This report covers a search for the biaxial strain in the (001) plane that gives KLaTi2O6 (P4/mmm) a band gap of 3.51 eV within 0.02 eV, based on HSE06 calculations in VASP. The crystal structures were relaxed with PBEsol beforehand. Runs can only be made at the following settings: -2.4, -1.2, 0, +1.2 and +2.4 %.

Run 1 at 0 %: 3.32 eV.

Below target. A run at +2.4 % is added to determine the direction and returns 3.17 eV.

A straight line through the last two runs reaches the target at about -3.0 %. The nearest available setting, -2.4 %, gives 3.50 eV.

The search ends here, since the result is close enough to the target. Total: three runs.

The following table records each of the runs above in the sequence in which they were made.

```
strain (%)  band gap (eV)
0                    3.32
2.4                  3.17
-2.4                 3.50
```